Determination of the pressure at which Co3PdSi4 (R3) attains a specified density

The aim is a density of 7.147 g/cm³ (tolerance 0.020 g/cm³) for Co3PdSi4 (R3), to be reached by adjusting the pressure. All runs are carried out with UPET at the PET-OMat-S level. Runs are limited to the following settings: 0, 4, 8, 12 and 16 GPa.

The search is begun at 0 GPa, where 7.022 g/cm³ is found. A value that is too low has been obtained up to this point. Given that pressure raises the density, the next run is made at 4 GPa. The result is 7.158 g/cm³. Agreement with the target within the tolerance is reached, and the search is closed, two runs having been made. From interpolation between the runs, about 3.68 GPa is estimated for exactly 7.147 g/cm³.